We determine the biaxial strain in the (100) plane at which the volume per atom of NiPd2MoGe2 (P-4m2) reaches 15.032 Å³ to within 0.010 Å³, using MACE-MPA-0 calculations in MACE. Runs are available exclusively at -2.4, -1.6, -0.8 and 0 %, and no intermediate settings were examined.

At −1.6 %, the first run returns 14.915 Å³. The result to date is too low. It is established that stretching a crystal usually gives it more volume, so the search continues with 0 %, for which a value of 15.036 Å³ is obtained.

As this matches 15.032 Å³ within the tolerance, the procedure is complete after two runs. The interpolated setting for exactly 15.032 Å³ is approximately −0.053 %.